To determine the share of Co replaced by Ir at which CoSn (P6/mmm) attains a longitudinal speed of sound of 4.64 km/s, within 0.02 km/s, a series of PET-OMat-S calculations was carried out in UPET. Only the settings 0, 33.3, 66.7 and 100 % can be examined, as the runs are restricted to these values.

At 100 %, the initial run yields 4.35 km/s. With the first run placed at one end of the range of settings and its result too low, the remaining candidates all lay on one side, and the following run, at 66.7 %, gave 4.51 km/s.

According to a linear estimate from the last two runs, the target lies near 40 %. At 33.3 %, the nearest setting available, the calculation yields 4.65 km/s. This lies within the tolerance, and the search ended there.